Looking through crystals that contain molybdenum for a target density of states near the Fermi level

The goal here is to find, among 11 crystals that contain molybdenum, a crystal with a density of states near the Fermi level of 0.47 states/eV per atom, within 0.01 states/eV per atom. Each candidate is calculated separately with HSEsol in the unnamed code.

We start from the volume per atom of each candidate, which earlier calculations have already provided:

| candidate | structure | volume per atom (Å³) |
|---|---|---|
| Nb4MoC2N3 | P-6m2 | 10.510 |
| Ti2MoSi4Ge2 | C222 | 13.882 |
| MoB | Cmcm | 10.011 |
| Al3Mo4 | P6/mmm | 14.422 |
| MoB | I4_1/amd | 10.003 |
| CoMo | Pmma | 12.136 |
| VMoN | Imma | 10.688 |
| HfTaMoC3 | Imm2 | 10.935 |
| Mo6Si2Ge | P-62m | 14.350 |
| RuMo2 | I4/mmm | 14.641 |
| MoSi2 | Cmcm | 13.234 |

Among crystals that contain molybdenum, earlier results suggest that the density of states near the Fermi level is mostly higher when the volume per atom is larger. The search makes use of this trend. The first candidate is Mo6Si2Ge, with a density of states near the Fermi level of 0.38 states/eV per atom. That is too low. Moving to a larger volume per atom, we take RuMo2, whose volume per atom is 14.641 Å³. Its result is 0.83 states/eV per atom. The linear estimate from the last two results is a volume per atom of about 14.408 Å³. The closest remaining candidate is Al3Mo4, with 14.422 Å³, and it yields 0.47 states/eV per atom. Since this is close enough to 0.47 states/eV per atom, we have found the crystal and stop here after three runs.